At which biaxial strain in the (0001) plane does the in-plane stress of WMoSe2S2 (P-6m2) reach -2.8 GPa, within 0.3 GPa? r2SCAN+D3(BJ)-ATM calculations in the unnamed code answer this. Only the settings -1, -0.5, +0.5 and +1 % can be computed.

A first calculation at +0.5 % returns 1.3 GPa. The value so far is too high. Since more stretching needs more tensile stress, the next run uses -1 %, which gives -2.7 GPa. This matches the target within the tolerance. The search ends here, after two runs.